Which of 13 single layers has an electron affinity of 5.44 eV, within 0.08 eV? The electron affinity is calculated for one candidate at a time with r2SCAN+rVV10 in the unnamed code. The crystal structures had previously been relaxed with PBE+D3(BJ).

Earlier calculations give the band gap of every candidate, as set out in the following table.

| candidate | band gap (eV) |
|---|---|
| MnBi2Te4 | 1.0 |
| Re3Se4Cl | 1.3 |
| VClO | 0.2 |
| As2O3 | 4.7 |
| VBrO | 0.2 |
| HfPt2S6 | 1.5 |
| Sb2Se3 | 1.0 |
| TaNbWS6 | 0.2 |
| BiSbTe2Se | 1.1 |
| Ga3Te2Se | 1.9 |
| Zr3HfSe8 | 0.7 |
| NiPS3 | 0.8 |
| Ga3SeS2 | 2.7 |

In earlier results for single layers, those with a larger band gap have mostly shown a smaller electron affinity. The search makes use of this. The first calculation, for Ga3SeS2, yields 3.70 eV. The result falls short of the target. The next candidate is therefore Zr3HfSe8, whose band gap is smaller at 0.7 eV, and it yields 5.18 eV. With the result below the target, VClO follows, having a band gap of 0.2 eV, which is smaller. Its result is 5.46 eV. The result falls within the tolerance of the target, so this is the crystal being sought.